The minimum direct gap of Lu2CdSe4 (spinel) as a function of biaxial strain in the (110) plane

Calculations with PBEsol in VASP serve to establish the biaxial strain in the (110) plane at which Lu2CdSe4 (spinel) attains a minimum direct gap of 0.50 eV, within 0.01 eV. The available runs are restricted to the settings 0, +0.5, +1 and +1.5 %.

At 0 %, the first run yields 0.56 eV.

Because the initial run was made at the extreme setting and its value was too high, the search could continue in one direction only. At +1 % the value is 0.50 eV.

With this result the target of 0.50 eV is met within the tolerance, and the search ends.